AlN (rock salt): adjusting share of N replaced by As to reach a required volume per atom

We seek the share of N replaced by As for which the calculated volume per atom of AlN (rock salt) equals 8.2 Å³ within 0.5 Å³. All runs use PET-OMAD-S in UPET. The admissible settings are 0, 25, 50, 75 and 100 %, and no values between them are computed.

The search starts at 100 %. The result there is 18.0 Å³.

An extreme setting was used first, and the value it produced is above the target. Because no setting lies further out, the search proceeds inward to 50 %, which gives 13.6 Å³.

The last step went in the right direction but not far enough. The next run is at 0 %, further on, and gives 8.3 Å³.

The result lies within the tolerance of the target value, and the search stops after three runs.

All runs described above are collected in the following table in the order of execution.

| share replaced (%) | volume per atom (Å³) |
|---|---|
| 100 | 18.0 |
| 50 | 13.6 |
| 0 | 8.3 |